## Searching crystals that contain palladium for a target maximum atomic spin moment

We search 12 crystals that contain palladium for a maximum atomic spin moment of 3.509 μB, within 0.100 μB, calculating one candidate at a time with PBEsol in VASP.

We know the mean nearest-neighbour distance of every candidate from earlier calculations. The table shows them.

```
candidate           mean nearest-neighbour distance (Å)
Co2Pd (CdI2 type)                                 2.457
MnPd5 (Cmmm)                                      2.707
CoPd4PtSiGe2 (Pm)                                 2.433
CoPdSiGe (P4mm)                                   2.410
EuZnCdPd (F-43m)                                  2.957
Ni5Pd2 (C2/m)                                     2.518
MnFeNi3Pd3 (P2/m)                                 2.556
Mn2CoPdGe2 (P-6m2)                                2.426
FeNi4Pd (P-3m1)                                   2.471
Mn2FeNi12Pd (Pmmm)                                2.463
AlFe4Pd2Bi (R3m)                                  2.514
NiPd (Pmmn)                                       2.509
```

Here the mean nearest-neighbour distance helps us. For crystals that contain palladium, earlier results show that a larger mean nearest-neighbour distance mostly means a larger maximum atomic spin moment, so we pick candidates accordingly. Our first calculation, for MnPd5, gives a maximum atomic spin moment of 3.820 μB. Too high. We move to a smaller mean nearest-neighbour distance and take MnFeNi3Pd3, whose mean nearest-neighbour distance is 2.556 Å. It gives 3.558 μB. That is the one we want, so we stop the search after two runs.